### Volume per atom among crystals of space group R-3c

The task is to find, among 10 crystals of space group R-3c, one with a volume per atom of 12.27 Å³, within 0.20 Å³. Candidates are calculated one by one with LDA in Quantum ESPRESSO. Each candidate's mean atomic mass is already available. The table shows it:

| candidate | mean atomic mass (u) |
|---|---|
| Ba3NaBiO6 | 67 |
| LiNbO3 | 30 |
| ScBO3 | 21 |
| Ga2O3 | 37 |
| Ca3W2O9 | 45 |
| MgCO3 | 17 |
| In2O3 | 56 |
| InBO3 | 35 |
| NaPO3 | 20 |
| LaInO3 | 60 |

Among crystals of space group R-3c, those with a higher mean atomic mass mostly have a larger volume per atom. We use this trend to choose the next candidate.

We start with NaPO3, which gives 7.70 Å³. Below target. We move to a higher mean atomic mass and calculate In2O3, at 56 u. This gives 12.30 Å³. After two runs, In2O3 reaches 12.30 Å³, which meets the target of 12.27 Å³.